The volume per atom of Al2Ga2SbAs3 (R3m) depends on the biaxial strain in the (11-20) plane, and the task is to find the setting at which it equals 25.822 Å³ within 0.090 Å³. All calculations use PET-OMat-S in UPET 0.3.1. It should be kept in mind that the runs are restricted to the settings 0, +1.5, +3 and +4.5 %.

The search begins at 0 %, where the result is 25.233 Å³. Stretching a crystal usually gives it more volume, as is known from physics. With the current value too low, this fixes the side on which the next setting lies, and +3 % was therefore run. Its result was 26.390 Å³.

The last two runs define a straight line that crosses the target at about +1.5 %. Of the available settings, +1.5 % is closest, and it yields 25.796 Å³. This is within the tolerance, and the search ends here after three runs.